# Search among crystals of space group Ama2 for a target formation energy

The question was which of 8 crystals of space group Ama2 had a formation energy of -3.6571 eV/atom, within 0.1000 eV/atom. It was answered by LDA calculations in VASP, one candidate after another. Values of the volume per atom were available from earlier calculations for all candidates. They are collected in the table below.

| candidate | volume per atom (Å³) |
|---|---|
| La2YNbO7 | 13.6 |
| GaInAg2Te4 | 30.7 |
| La2LuNbO7 | 13.4 |
| EuZnSiSe4 | 23.6 |
| Hg2GeSe4 | 26.0 |
| Ga4Sb2AsP | 24.1 |
| In4Sb2AsP | 29.7 |
| In2PTe | 25.5 |

In earlier results for crystals of space group Ama2, those with a larger volume per atom mostly also had a higher formation energy, and this trend guided the search.

The search began with In4Sb2AsP, whose formation energy came out as -0.1239 eV/atom. Being too high, this pointed to a crystal with a smaller volume per atom. The choice was La2YNbO7, with 13.6 Å³, and it gave -3.7397 eV/atom. With this, the crystal matching -3.6571 eV/atom had been found, after two runs.